# A chosen volume per atom sought among crystals that contain silicon

Which of 13 crystals that contain silicon has a volume per atom of 10.135 Å³ within 0.400 Å³? Volume per atom is calculated one candidate at a time with PBEsol in Quantum ESPRESSO 7.5.

Already known mean atomic mass per candidate:

| candidate | mean atomic mass (u) |
|---|---|
| VWSi4 (I4_1/amd) | 57.85 |
| Co3RuSi4 (R3) | 48.78 |
| CoSi (CsCl type) | 43.51 |
| HfSi5N8 (R-3m) | 30.78 |
| HfPdRuSi2 (I-4m2) | 88.43 |
| Co3NiSi8 (Pm-3m) | 38.35 |
| CoRuSiGe (P2_1) | 65.18 |
| NbWSi3Ge (Cm) | 72.27 |
| ZrCo6Si3Ge3 (P-6m2) | 57.46 |
| CaScSiH (P-6m2) | 28.53 |
| TaWSi3Ge (Cm) | 86.95 |
| Zr6SiSnB (P-62m) | 78.33 |
| MnSiN2 (P3m1) | 27.76 |

Previous results for crystals that contain silicon mostly pair a higher mean atomic mass with a larger volume per atom, and candidates are chosen accordingly. The first candidate, HfSi5N8, gives 9.182 Å³. Below the target, so a higher mean atomic mass is tried next. CoSi, at 43.51 u, gives 10.413 Å³. Close enough to 10.135 Å³, so this is the crystal sought.